# Which biaxial strain in the (001) plane gives ThB6 (Pm-3m) the wanted in-plane stress

r2SCAN+SOC calculations in the unnamed plane-wave code are used to find the biaxial strain in the (001) plane that gives ThB6 (Pm-3m) an in-plane stress of -4.826 GPa. A result within 0.900 GPa counts as a match. The choice of setting is limited to -1.6, -0.8, +0.8 and +1.6 %.

The search starts at +0.8 %. The result there is 4.333 GPa. A value that is too high calls for a change of setting. It is known that more stretching needs more tensile stress. This points to -1.6 %. With -1.6 %, the value is -9.704 GPa. The last two points, joined by a straight line, meet the target at about -0.77 %. The closest setting on offer is -0.8 %. There the value is -4.672 GPa. The result meets the target within the tolerance. No further runs are needed.

Each run from the text above appears in the following table. Rows follow the order of the runs.

```
strain (%)  in-plane stress (GPa)
0.8                         4.333
-1.6                       -9.704
-0.8                       -4.672
```